### Finding the biaxial strain in the (0001) plane that gives Al3AsPN (P3m1) a wanted mean nearest-neighbour distance

Here we search for the biaxial strain in the (0001) plane that gives Al3AsPN (P3m1) a mean nearest-neighbour distance of 2.147 Å, within 0.001 Å, using PBE in GPAW. The choice is limited to -2.4, -1.6, -0.8 and 0 %, the only settings at which runs can be made.

The search begins at 0 %, which gives 2.167 Å.

So far the result is too high. We know that stretching a crystal usually moves its atoms apart, so we move to -1.6 % and get 2.153 Å.

A straight line through the last two runs reaches the target at about -2.29 %. The nearest available setting is -2.4 %, which gives 2.147 Å.

This meets the target within the tolerance, and the search ends.